To find the biaxial strain in the (010) plane at which GaIn2Sb2As (Imm2) has a density of 5.55 g/cm³ (within 0.01 g/cm³), calculations were run with PBEsol using VASP 6.6.1. The data set contains runs for 0, +1.2, +2.4 and +3.6 %, and for no other settings.

The first run, at 0 %, gives 5.64 g/cm³. So far the value is too high. It is known that stretching a crystal usually lowers its density. This points to +2.4 % as the next setting, and the run there gives 5.46 g/cm³. Following a straight line through the two most recent runs, the target would be met at roughly +1.2 %. At +1.2 %, the nearest setting, the result is 5.55 g/cm³. Since this falls within the tolerance, the search is complete.